We look for the biaxial strain in the (001) plane that brings the density of ZrHf3N2 (Amm2) to 12.026 g/cm³, within 0.020 g/cm³, calculating each setting with PBE in Quantum ESPRESSO 7.5. Only the settings -3, -2, -1 and 0 % are available, so the search is limited to these values.

The first run, at 0 %, gives 11.532 g/cm³. Our value is too low, and stretching a crystal usually lowers its density. The search therefore moves to −2 %, where we get 11.858 g/cm³. A straight line through the last two runs reaches the target at about −3.0 %. The nearest available setting is −3 %, which gives 12.026 g/cm³. This meets the target of 12.026 g/cm³ within the tolerance. The search is complete.